**Which value of the strain along [010] under uniaxial stress gives YAl2In2N5 (Cm) the wanted uniaxial stress**

The aim was a uniaxial stress of −2.2 GPa for YAl2In2N5 (Cm), within 0.2 GPa, by varying the strain along [010] under uniaxial stress. Calculations used CHGNet 0.3.0+D3(BJ) in the chgnet package. Only -2, -1, +1 and +2 % are available as settings for the runs.

The run at +2 % gives 2.2 GPa. It is known that more stretching needs more tensile stress. The result so far was too high, so the next setting was −1 %. This gave −1.0 GPa. A straight line through the last two runs reaches the target at about −2.1 %. The nearest available setting is −2 %, which gives −2.1 GPa. At −2 %, the value of −2.1 GPa meets the target of −2.2 GPa.